At which strain along [111] under uniaxial stress the band gap of AlB3P4 (P-43m) comes to 0.69 eV, within 0.02 eV, is settled here by calculations with PBE in ABINIT. The crystal structures had been relaxed beforehand with LDA. Within this work, runs are possible at 0, +1.5, +3 and +4.5 % and at no other settings.

A first run is made at 0 % and gives 0.89 eV. A value that is too high at an end of the range leaves just one direction to go. So the search moves to +3 %. This run gives 0.68 eV. Since this result is close enough to the target of 0.69 eV, the search ends. Between the runs, interpolation places exactly 0.69 eV at about +2.86 %.